The aim is to find, among 11 crystals that contain lanthanum, a crystal whose transverse speed of sound is 2.150 km/s to within 0.100 km/s. The transverse speed of sound was computed with PBEsol in VASP 6.6.1, one candidate at a time.

The following table gives the known mean atomic mass of each candidate.

| candidate | mean atomic mass (u) |
|---|---|
| LaPtBi (half-Heusler) | 181.0 |
| La3YAs4 (Pm-3m) | 100.7 |
| LiLaCdP2 (Pmmm) | 64.0 |
| LaAlO3 (cubic perovskite) | 42.8 |
| KLaTi2O6 (P4/mmm) | 37.0 |
| LaAlHg2 (Heusler) | 141.8 |
| LaNbSiGeO8 (I-4m2) | 38.4 |
| LaAgSb2 (P4/nmm) | 122.6 |
| La2PTe (P4/mmm) | 109.1 |
| LaCl3 (P6_3/m) | 61.3 |
| LaFe2P2 (I4/mmm) | 62.5 |

For crystals that contain lanthanum, earlier results indicate that the transverse speed of sound is mostly lower where the mean atomic mass is higher. The choice of candidates follows this trend. Starting with LaAlO3, we obtain a transverse speed of sound of 4.609 km/s. This is above the target, so we turned to LaAlHg2, whose mean atomic mass of 141.8 u is higher. Its result is 0.846 km/s. The linear estimate based on the last two results is a mean atomic mass of about 107.5 u. We therefore calculated La2PTe, whose mean atomic mass of 109.1 u is the closest among those left, and obtained 2.497 km/s. From the last two results, a straight line suggests a mean atomic mass of about 116.0 u. The nearest candidate still available is LaAgSb2, with 122.6 u, and its result is 2.114 km/s. This crystal therefore meets the requirement, and no further candidates need to be calculated.